Here we want to know what pressure brings the change in volume per atom of GaCuCl4 (Cmmm) to -9.6 %, within a tolerance of 0.5 %. Each step is a calculation with PBEsol using Quantum ESPRESSO 7.5. In this tutorial, the only settings we can run are 2, 4, 6 and 8 GPa.

As a first run, we take 2 GPa. This gives -5.6 %.

Because we started at an extreme setting and the result was too high, there is only one direction left to go. Next comes 6 GPa, which gives -11.0 %.

Since the results at 2 GPa and 6 GPa fall on either side of the target, 4 GPa is a sensible next step. It gives -8.5 %.

Here no available setting hits the target. Between 4 GPa and 6 GPa, two neighbours, the results fall on either side of -9.6 %, and both miss the tolerance. The nearest result comes from 4 GPa: -8.5 %. A straight-line estimate puts the target at about 4.9 GPa.